For Sc2GaN3 (P-3m1), the aim is to locate the strain along [11-20] under uniaxial stress at which the maximum zone-centre phonon frequency without LO shift equals 701 cm⁻¹ within 1 cm⁻¹. The runs below were done with PET-MAD-S 1.6 in UPET. Calculations for this entry are available only at -2.4, -1.6, -0.8 and 0 %.

The search begins at -2.4 %, where the result is 710 cm⁻¹. Too high at the extreme setting, so the next run moves inward. At -1.6 % the result is 705 cm⁻¹.

A straight line through the last two runs reaches the target at about -0.96 %. The nearest available setting is -0.8 %, which gives 701 cm⁻¹. This meets the target of 701 cm⁻¹ within the tolerance, and the search is complete.